To establish the biaxial strain in the (100) plane that gives AgW6 (Fmmm) an in-plane stress of -6.3 GPa (tolerance 0.7 GPa), a series of PBEsol calculations was performed with VASP 6.6.1. Runs are available at -1.6, -0.8, +0.8 and +1.6 % and at no other settings.

An initial calculation at -0.8 % returned -3.2 GPa. It is known that more stretching needs more tensile stress. With the current value too high, the search moved to -1.6 %, where the result was -6.5 GPa. With this value inside the tolerance, the search was concluded. An interpolation between the runs indicates that -6.3 GPa itself would be obtained at roughly -1.552 %.